The task is to find, among 11 crystals that contain arsenic, a crystal whose minimum direct gap is 0.35 eV within 0.08 eV. Each candidate is computed in turn with r2SCAN in the unnamed plane-wave code. The candidates, with their known mean atomic mass, are:

\begin{tabular}{lr}
\hline
candidate & mean atomic mass (u) \\
\hline
AlGa2Sb2As (C222\_1) & 80.8 \\
Ga2B3As5 (R3m) & 54.6 \\
Ga3B2As5 (R3m) & 60.5 \\
Al3Ga2As5 (C2) & 59.5 \\
Al4GaAs5 (I-4) & 55.2 \\
Al3In3Sb5As (Pmm2) & 92.4 \\
Al2GaInSbAs3 (P1) & 73.1 \\
BaAgAs (P6\_3/mmc) & 106.7 \\
AlGa5As2P4 (P3m1) & 54.1 \\
Al4In4Sb3AsP4 (R3m) & 70.7 \\
NbAsO4 (Pnna) & 38.6 \\
\hline
\end{tabular}

To guide the choice, we use a trend from earlier results for crystals that contain arsenic: those with a higher mean atomic mass mostly have a smaller minimum direct gap.

The first candidate is Al2GaInSbAs3, whose minimum direct gap comes out as 0.81 eV. To bring the value down, AlGa2Sb2As is calculated (mean atomic mass 80.8 u, higher): 0.79 eV. Too high, then. Next is Al3In3Sb5As, whose mean atomic mass of 92.4 u is higher, and it yields 0.78 eV. To bring the result down, the search picks a crystal with a higher mean atomic mass: BaAgAs (106.7 u). It gives 0.34 eV. This is the crystal we were looking for, so the search ends.